## Search over biaxial strain in the (0001) plane for a target band gap in MoSeS (R3m)

Below, the biaxial strain in the (0001) plane is varied for MoSeS (R3m) until its band gap lies within 0.01 eV of 1.19 eV. The calculations were done in GPAW with HSE06@PBE. The structures used here are not relaxed with the same method. They were relaxed earlier with PBE+D3(BJ). Results can be looked up for the settings -2, -1, 0, +1 and +2 %, but not for any intermediate setting.

Starting at 0 %, we obtain 1.11 eV. The result is below the target. A single run does not tell us the direction, so a second one follows at -1 %, giving 1.15 eV. A linear estimate from the last two runs puts the target near -2.0 %. We use the closest available setting, -2 %, and get 1.19 eV. This is within the tolerance, so the search stops here.

All runs mentioned above appear in the table below, listed in the order in which they were made.

```
strain (%)  band gap (eV)
0                    1.11
-1                   1.15
-2                   1.19
```